We determine, with PBEsol in VASP, the pressure at which CsCl (CsCl type) attains a heat capacity at 300 K of 27.11 J/(K·mol of atoms) to within 0.10 J/(K·mol of atoms). The accessible settings are restricted to 0, 1.5, 3, 4.5 and 6 GPa.

We begin at 6 GPa and obtain 24.84 J/(K·mol of atoms). Since the first run used an end setting and fell short, the remaining candidates lie on one side only. The next run, at 4.5 GPa, gives 25.07 J/(K·mol of atoms). The direction is right, the step too small. At 3 GPa, further on, the result is 25.37 J/(K·mol of atoms). Moving further in the same direction, to 0 GPa, yields 27.08 J/(K·mol of atoms). This is within tolerance of the target, and no further runs are needed.

The complete sequence of runs is given in the following table.

| pressure (GPa) | isobaric heat capacity at 300 K (J/(K·mol of atoms)) |
|---|---|
| 6 | 24.84 |
| 4.5 | 25.07 |
| 3 | 25.37 |
| 0 | 27.08 |